**Biaxial strain in the (0001) plane required for a chosen volume per atom in CdCN2 (R-3m)**

The aim is to find the biaxial strain in the (0001) plane at which CdCN2 (R-3m) has a volume per atom of 13.037 Å³ to within 0.020 Å³, using r2SCAN in the unnamed plane-wave code. Calculations can only be run at the following settings: -1, -0.5, 0, +0.5 and +1 %.

Starting at 0 %, we obtain 13.212 Å³.

At this stage the value is too high. Given that stretching a crystal usually gives it more volume, the next setting is -1 %, at 13.028 Å³.

This is close enough to 13.037 Å³, and the search ends after two runs.

For exactly 13.037 Å³, interpolation between the runs suggests about -0.951 %.